### Finding the biaxial strain in the (111) plane that gives AlNi (CsCl type) a target Fermi velocity

Using VASP at the rSCAN level, we searched for the biaxial strain in the (111) plane giving AlNi (CsCl type) a Fermi velocity of 7.399 ×10⁵ m/s, within 0.008 ×10⁵ m/s. We can carry out calculations at -1.5, -0.75, 0, +0.75 and +1.5 %, and at no other settings.

The run at 0 % comes out at 7.299 ×10⁵ m/s.

This falls short of the target. To find the direction, a second run at +0.75 % was needed, and it gives 7.264 ×10⁵ m/s.

Linearly, the target should lie near -2.14 %. The closest setting available is -1.5 %, and it gives 7.399 ×10⁵ m/s.

That meets the tolerance, and the search finishes after three runs.